Tuning the band gap of H4SeC7 (Pbca) by pressure

The question addressed here is what pressure gives H4SeC7 (Pbca) a band gap of 2.17 eV, allowing a deviation of 0.03 eV. It is answered by calculations with N12 in VASP. The geometries were taken from an earlier relaxation performed with HSE06+D3. Results can be obtained at 0, 1, 2 and 4 GPa, but not at intermediate or further settings.

A first calculation at 1 GPa gives a value of 2.51 eV. The result lies too high, and one run alone does not indicate the direction of change. A second calculation at 2 GPa yields 2.39 eV. A straight line through the last two runs reaches the target at about 3.8 GPa. The nearest available setting, 4 GPa, gives 2.18 eV. The tolerance is satisfied with this run, which concludes the search after three runs.